The question is which of 10 crystals of space group P2_13 has a maximum zone-centre phonon frequency without LO shift of 139.7 cm⁻¹, within 10.0 cm⁻¹. We calculate the maximum zone-centre phonon frequency without LO shift one candidate at a time, with PET-OMat-S in UPET.

Each candidate's mean atomic mass is known in advance. Here they are.

```
candidate  mean atomic mass (u)
CoSi                      43.51
CoGe                      65.78
AlCo                      42.96
RuGe                      86.85
MoGe                      84.29
BaPtBi                   180.46
PtGe                     133.86
OsSi                     109.16
AuSnSb                   145.81
FeSi                      41.97
```

In earlier results for crystals of space group P2_13, the mean atomic mass and the maximum zone-centre phonon frequency without LO shift mostly move in opposite directions: a higher mean atomic mass tends to come with a lower maximum zone-centre phonon frequency without LO shift. This informs which candidate we take.

1. We start with OsSi, which gives 468.8 cm⁻¹.
2. Since the value is too high, we pick a candidate with a higher mean atomic mass. That is BaPtBi, at 180.46 u, which yields 142.3 cm⁻¹.

That matches the target of 139.7 cm⁻¹, so this crystal is the one sought.